The task is to find, among 9 crystals that contain sulfur, a crystal whose band gap is 1.2 eV within 0.1 eV. Calculations with HSE03 in VASP treat one candidate after another. The structures used here had first been relaxed with r2SCAN.

The mean atomic mass of each candidate is already known and listed below.

```json
[
  {"candidate": "CuSiSN", "structure": "P6_3mc", "mean atomic mass (u)": 34.4},
  {"candidate": "Cd5TeSeS3", "structure": "Imm2", "mean atomic mass (u)": 86.5},
  {"candidate": "Hg5TeSeS3", "structure": "Imm2", "mean atomic mass (u)": 130.6},
  {"candidate": "MgS", "structure": "zinc blende", "mean atomic mass (u)": 28.2},
  {"candidate": "In2Ge2Te4S", "structure": "Cm", "mean atomic mass (u)": 101.9},
  {"candidate": "Pb3Te2S", "structure": "I4/mmm", "mean atomic mass (u)": 151.5},
  {"candidate": "InAgTeS", "structure": "I2_12_12_1", "mean atomic mass (u)": 95.6},
  {"candidate": "Zn5TeSeS3", "structure": "Imm2", "mean atomic mass (u)": 63.0},
  {"candidate": "Mg2SeS", "structure": "R3m", "mean atomic mass (u)": 39.9}
]
```

Earlier results for crystals that contain sulfur show that those with a higher mean atomic mass mostly have a smaller band gap. This guides the choice among the candidates.

The calculation for Mg2SeS, the first candidate, gives 3.6 eV. To lower the result, we choose In2Ge2Te4S, whose mean atomic mass of 101.9 u is higher. The calculation gives 0.2 eV. Based on a straight line through the last two values, the target lies at a mean atomic mass of approximately 83.7 u. The closest candidate not yet calculated is Cd5TeSeS3, at 86.5 u, and its result is 1.2 eV. This result lies within the tolerance, which identifies the crystal being searched for.